Adjusting the pressure to reach a wanted shortest interatomic distance in AlN (wurtzite)

Exercise: find the pressure for which the shortest interatomic distance of AlN (wurtzite) equals 1.832 Å to within 0.004 Å. We use r2SCAN, as implemented in the unnamed code. The calculations are limited to the settings -2, -1, 0, 0.9, 2.1, 4.5, 9, 15, 22.5 and 30 GPa.

The first run is at 0 GPa. It gives 1.888 Å. We have a value that is too high. It is known that pressure usually brings the atoms closer together. That points the search toward 15 GPa. With 15 GPa we obtain 1.849 Å. The linear estimate is 21.54 GPa. Of the available settings, 22.5 GPa is nearest. It yields 1.832 Å. That is close enough to 1.832 Å. No further run is needed.

The table below lists all runs described above. They appear in the order in which they were made.

```json
[
  {"pressure (GPa)": 0, "shortest distance (Å)": 1.888},
  {"pressure (GPa)": 15, "shortest distance (Å)": 1.849},
  {"pressure (GPa)": 22.5, "shortest distance (Å)": 1.832}
]
```